Which biaxial strain in the (0001) plane gives MgGeN2 (P3m1) a volume per atom of 12.231 Å³, within 0.020 Å³, is the question here, and calculations with PBE+D3(BJ) in GPAW settle it. Only the settings -1, -0.5, 0, +0.5 and +1 % enter the calculations, so the answer must come from among them.

The first run, at +0.5 %, gives 12.138 Å³.
The value so far is too low. Since stretching a crystal usually gives it more volume, the search moves to +1 %, which gives 12.229 Å³.
The value now falls within the tolerance, which ends the search after two runs.